## Screening crystals that contain cadmium for a specified minimum direct gap

Sought: one of 13 crystals that contain cadmium with a minimum direct gap of 3.5 eV, within 0.1 eV. Candidates are calculated one at a time with r2SCAN in the unnamed code. The candidates and their known mean atomic mass are as follows.

| candidate | structure | mean atomic mass (u) |
|---|---|---|
| Mg2ZnCd4S7 | R-3m | 56.29 |
| Cd2PbSe2S | I-4m2 | 103.67 |
| CdHg2SeS2 | Cmc2_1 | 109.45 |
| MgZn2CdS4 | P3m1 | 49.46 |
| CdF2 | P4_2/mnm | 50.14 |
| BeCd2Se3 | P3m1 | 78.46 |
| MgCdTe2 | Pmc2_1 | 97.98 |
| Zn2CdTe2S | Cm | 88.40 |
| In2CdTe4 | I-4 | 121.78 |
| CdCu2GeTe4 | I-42m | 102.82 |
| InCd2AgSe4 | I-42m | 95.42 |
| Zn2CdS3 | P6_3mc | 56.56 |
| MgZn3Cd2Se6 | P31m | 76.59 |

For crystals that contain cadmium, earlier results link a higher mean atomic mass to a smaller minimum direct gap in most cases. The choice follows this rule.

The first candidate is InCd2AgSe4, with a minimum direct gap of 0.7 eV. The value lies below the target, so CdF2 is chosen for its lower mean atomic mass, 50.14 u. It yields 3.6 eV. This is within the tolerance, and the search stops at this crystal after two runs.